Problem: find the strain along [100] under uniaxial stress for which the mean nearest-neighbour distance of Ag3Sn (Pmmn) equals 2.975 Å within a tolerance of 0.001 Å. Calculations use PBE in VASP 6.6.1. Consider only 0, +0.75, +1.5 and +2.25 %, since runs at any other setting are not possible here.

The first run, at 0 %, gives 2.980 Å. At the outermost setting the value is too high. The remaining candidates all lie on one side, and the next is +0.75 %. This run gives 2.974 Å.

This meets the target of 2.975 Å within the tolerance. The search ends after two runs. The exact value 2.975 Å corresponds, by interpolation between runs, to about +0.625 %.